**Finding the biaxial strain in the (010) plane that gives Na2CaSnO4 (C2/m) a chosen band gap**

Which biaxial strain in the (010) plane gives Na2CaSnO4 (C2/m) a band gap of 3.674 eV, within 0.010 eV? To find out, we calculate the band gap with HSE06@PBE in GPAW at several settings. We did not relax the structures with the same method: that step had already been done with PBEsol. Only the settings -1.6, -0.8, 0, +0.8 and +1.6 % are open to calculation, and no values in between can be tried.

Starting at 0 %, we find 3.776 eV. Too high, then. One point says nothing about direction, so we add a run at -1.6 % and obtain 3.918 eV. By a straight-line estimate from the two latest runs, we need about +1.15 %. The closest setting is +0.8 %, which gives 3.703 eV. The result has moved towards the target without reaching it, so we go further, to +1.6 %, and find 3.630 eV. The target of 3.674 eV lies between the results for +0.8 % and +1.6 %, two neighbouring settings, but neither result is within the tolerance. The closer of the two is +0.8 %, with 3.703 eV. A straight line between the two results reaches the target at about +1.12 %.